Screening crystals that contain gallium for a target formation energy

The target is a formation energy of -1.15 eV/atom, within 0.10 eV/atom, among 13 crystals that contain gallium. We evaluate the candidates singly with SevenNet-0 in SevenNet.

Each candidate comes with a known mean atomic mass, listed below.

| candidate | structure | mean atomic mass (u) |
|---|---|---|
| Zr6Ga2Pt | P-62m | 98 |
| Ga5As3P2 | R3m | 64 |
| Al2GaInO6 | P-6m2 | 33 |
| GaAg6Bi | Pmm2 | 116 |
| Al2Ga2SbP3 | Pm | 51 |
| MgGaCd | I-4m2 | 69 |
| GaCuO2 | P3m1 | 41 |
| Al3GaSbAs3 | Ima2 | 62 |
| YGa4N5 | R-3m | 44 |
| YAl2GaO6 | Pm | 31 |
| Li2AlGaO4 | C2/m | 22 |
| AlGaCdS4 | I-4 | 48 |
| Ga3InSb4 | Pm-3m | 101 |

The search draws on earlier results for crystals that contain gallium, in which the formation energy is mostly higher where the mean atomic mass is higher.

For Al3GaSbAs3, the first candidate, we obtain a formation energy of -0.38 eV/atom.

Too high. The next candidate, GaCuO2, has a lower mean atomic mass (41 u) and yields -1.08 eV/atom.

It is the crystal the search is after, so no further candidate is checked.